The aim is a mean nearest-neighbour distance of 2.2725 Å, within 0.0200 Å, among 9 crystals that contain nitrogen. Each candidate gets its own r2SCAN calculation in the unnamed plane-wave code.

Already available for every candidate is the mean atomic mass, listed here.

| candidate | mean atomic mass (u) |
|---|---|
| HfVN2 (P4/mmm) | 64.36 |
| Si3Sn3N8 (Cc) | 39.46 |
| Zn2GaPN4 (I-4) | 35.94 |
| Hf2Ti2C3N (R-3m) | 62.84 |
| HfV3N4 (Pm-3m) | 48.42 |
| HfN (rock salt) | 96.25 |
| ZrTiN2 (R-3m) | 41.78 |
| Sc2HfN3 (P-3m1) | 51.74 |
| Hf3VN4 (Pm-3m) | 80.31 |

Earlier results for crystals that contain nitrogen show that those with a higher mean atomic mass mostly have a larger mean nearest-neighbour distance. This guides the choice among the candidates.

A first calculation on Hf2Ti2C3N returns 2.2127 Å. With the value too low, HfVN2 comes next for its higher mean atomic mass of 64.36 u, and it gives 2.1773 Å. Moving on, since the result for HfVN2 went away from the target and does not fit the tendency. The mean atomic mass does not settle everything. With the value too low, Hf3VN4 comes next for its higher mean atomic mass of 80.31 u, and it gives 2.2372 Å. A linear estimate from the last two results places the target near a mean atomic mass of 89.71 u. The closest remaining candidate is HfN (96.25 u), which gives 2.2627 Å. This is the crystal we were looking for, so the search stops here.